### Finding the biaxial strain in the (001) plane at which K2CuAuO4 (Amm2) reaches a given strain normal to the plane

The question was which biaxial strain in the (001) plane gave K2CuAuO4 (Amm2) a strain normal to the plane of -0.7 %, within 0.1 %. It was answered with calculations using WC in SIESTA. Only the settings -2, -1, +1 and +2 % were available for the runs.

At +2 %, the first run gave -1.3 %. Because a crystal that is stretched in a plane usually gets thinner across it, a result that was too low indicated which side to search next. The workflow ran +1 % and obtained -0.7 %. This value was accepted as within the tolerance, which ended the search.